The question is which of 14 point defects in crystals that contain selenium has a change in volume per atom of -2.989 %, within 0.200 %. I calculated candidates one at a time using PBE+D3(BJ) in VASP 6.6.1.

The distance to the site's neighbours of each candidate is already known from earlier calculations, and I list it in the table below.

| candidate | crystal structure | defect | mean distance to neighbours (Å) |
|---|---|---|---|
| PtSnSe2S2 | Pm | Bi-doped, cell of 24 atoms | 2.890 |
| TaWSe2S2 | P3m1 | 12.5% Sb | 2.947 |
| AlSbSe3 | P3m1 | 25% Ti | 2.604 |
| GaInSeS | P3m1 | 25% As | 2.732 |
| Ga4Te3Se | P3m1 | P-doped, cell of 32 atoms | 2.349 |
| Mo2Se3S | P-6m2 | 16.7% I | 2.828 |
| Bi4Se3 | R-3m | Br-doped, +0.8% biaxial strain in the (0001) plane, cell of 28 atoms | 3.189 |
| MgAl2Se2S2 | R-3m | Cl-doped, −2.4% biaxial strain in the (0001) plane, cell of 28 atoms | 2.630 |
| Ga4Te2SeS | P3m1 | 4.17% Si | 2.542 |
| W4SeS7 | Cm | 7.14% P | 2.421 |
| ZrSnTeSe3 | P3m1 | In-doped, cell of 24 atoms | 2.745 |
| WMo2SeS5 | P3m1 | Al-doped, cell of 36 atoms | 2.396 |
| In4TeSeS2 | P3m1 | Br-doped, cell of 32 atoms | 2.844 |
| Hf2SeS3 | P3m1 | Sc-doped, −1.5% biaxial strain in the (0001) plane, cell of 24 atoms | 2.547 |

Earlier results for point defects in crystals that contain selenium show that those with a larger distance to the site's neighbours mostly have a larger change in volume per atom. I used this to guide the choice.

I started with Br-doped In4TeSeS2, which gives 1.453 %. Too high. I moved to P-doped Ga4Te3Se, whose distance to the site's neighbours is smaller at 2.349 Å, and got -3.083 %. This crystal fits the target within the tolerance, and I stopped the search after two runs.